The aim is a crystal with a density of 9.7 g/cm³, within 0.3 g/cm³, chosen from 11 crystals of space group R3m. Candidates are calculated one by one with MACE-MPA-0 in MACE.

Each candidate comes with a known mean atomic mass, given in this table.

```
candidate   mean atomic mass (u)
Ni2CuRu                     70.5
BaAlInO4                    49.0
CrAgSeS                     67.7
B4As2PN                     29.8
Al5As2P3                    37.8
Ga4As2PN                    59.2
Mg2Pb3SeS4                  87.7
TaCuWMo3                   119.4
Al4As2PN                    37.8
CoNiSi2Sb2                  69.6
Zr2Hf2C3N                   73.7
```

I rely on a pattern seen earlier for crystals of space group R3m: those with a higher mean atomic mass mostly show a higher density.

I start with B4As2PN, whose density comes out at 4.3 g/cm³. Since the value lies below the target, I choose a crystal with a higher mean atomic mass. This is Zr2Hf2C3N (73.7 u), which gives 9.7 g/cm³. That meets the target 9.7 g/cm³ within the tolerance, so the search ends with this crystal.